### Search for a target minimum direct gap among crystals that contain tellurium

I look among 11 crystals that contain tellurium for one with a minimum direct gap of 0.276 eV, to within 0.040 eV. Each candidate is calculated in turn with rev-vdW-DF2 in VASP.

From earlier calculations I already have the volume per atom of each candidate:

| candidate | structure | volume per atom (Å³) |
|---|---|---|
| WMoTeS3 | Pm | 19.989 |
| W4Te5Se3 | Pm | 23.595 |
| WMoTe4 | Pmmn | 25.424 |
| In4TeSeS2 | Cm | 30.058 |
| BiSbTeSe2 | R3m | 29.784 |
| SnSb2Te2Se2 | R3m | 29.731 |
| Ge4SnTe2S3 | R3m | 24.108 |
| Ga2TeS2 | I4_1md | 25.588 |
| MoTeSe | R3m | 22.850 |
| W2TeS3 | Pmn2_1 | 20.091 |
| W2Mo2Te7S | Cm | 24.556 |

Earlier results for crystals that contain tellurium show that those with a larger volume per atom mostly have a smaller minimum direct gap. I use this to choose the next candidate.

The first crystal I calculate is MoTeSe, with a minimum direct gap of 1.280 eV. Above target, so I go to SnSb2Te2Se2, with a larger volume per atom of 29.731 Å³, and get 0.267 eV. It matches 0.276 eV within the tolerance, so this is the crystal I wanted.